At which pressure does the lattice parameter c of SiPbN2F2 (Cmmm) reach 2.958 Å, within 0.002 Å? Calculations with AM05 in VASP answer the question. Calculations are available only at 0, 2.5, 5 and 7.5 GPa.

The search begins at 0 GPa, which gives 3.001 Å. So far the value is too high. It is known that pressure usually shortens the lattice parameters, and this points to 5 GPa as the next setting. The calculation there gives 2.970 Å.

By a linear estimate from the last two runs, the target lies at about 6.9 GPa. The closest setting that can be used is 7.5 GPa, and it gives 2.958 Å. Since the value is now within the tolerance, no further runs are needed. The search took three runs in all.